Screening crystals that contain antimony by Young's modulus

Among 10 crystals that contain antimony I want to find one with a Young's modulus of 104.7 GPa, within 5.0 GPa. The Young's modulus is computed with r2SCAN in VASP for one candidate after another. From earlier calculations I already know the mean nearest-neighbour distance of each candidate:

\begin{tabular}{lr}
\hline
candidate & mean nearest-neighbour distance (Å) \\
\hline
BeSnSb2 (I-42d) & 2.56 \\
Al3Sb2As (Imm2) & 2.54 \\
Ga3SbAsP (P3m1) & 2.44 \\
MgSb2O6 (P-42\_1m) & 1.93 \\
YSb (zinc blende) & 3.01 \\
In4SbP3 (Amm2) & 2.59 \\
AlB3Sb4 (Amm2) & 2.34 \\
AlGa2SbAs2 (P3m1) & 2.49 \\
In2BiSb (P-4m2) & 2.87 \\
CuPtSb (half-Heusler) & 2.64 \\
\hline
\end{tabular}

Within crystals that contain antimony, earlier results point to a trend: the mean nearest-neighbour distance and the Young's modulus mostly move in opposite directions. I choose the next candidate with this in mind.

The first candidate is In4SbP3. It gives 77.1 GPa. Too low, then. I move to Ga3SbAsP, whose mean nearest-neighbour distance is smaller at 2.44 Å, and get 105.2 GPa. Ga3SbAsP meets the target of 104.7 GPa with 105.2 GPa, after two runs.